The task is to find, among 12 crystals of space group R3m, a crystal with a minimum optical phonon frequency of 61 cm⁻¹, to within 4 cm⁻¹, calculating one candidate at a time with PET-OMat-S in UPET 0.3.1.

To start with, this is the bulk modulus of each candidate from earlier calculations:

<table>
<tr><th>candidate</th><th>bulk modulus (GPa)</th></tr>
<tr><td>BeHgS2</td><td>63</td></tr>
<tr><td>ZnInAsTe</td><td>44</td></tr>
<tr><td>Al3Ga4N7</td><td>177</td></tr>
<tr><td>CdCuSe2</td><td>52</td></tr>
<tr><td>Al3GaSb3As</td><td>51</td></tr>
<tr><td>Zn3Hg2Se3S2</td><td>53</td></tr>
<tr><td>ZrHfNi2Sn2</td><td>121</td></tr>
<tr><td>Al2Cu2Ag</td><td>107</td></tr>
<tr><td>B4SbAsP2</td><td>129</td></tr>
<tr><td>Cu3Ag2BrCl4</td><td>40</td></tr>
<tr><td>AlIn3BiAs3</td><td>44</td></tr>
<tr><td>TiCoNiSi3</td><td>151</td></tr>
</table>

So, going by earlier results for crystals of space group R3m, a higher bulk modulus mostly means a higher minimum optical phonon frequency, and that is how the candidate is chosen.

We start with TiCoNiSi3, and its minimum optical phonon frequency comes out as 142 cm⁻¹. The result is too high, so a crystal with a lower bulk modulus comes next: CdCuSe2, with a bulk modulus of 52 GPa. It gives 41 cm⁻¹. Following a straight line through the last two results lands at a bulk modulus near 72 GPa. BeHgS2, at 63 GPa, is the nearest remaining match, and it gives 61 cm⁻¹. So the search stops here, since this crystal is the one we were after, found after three runs.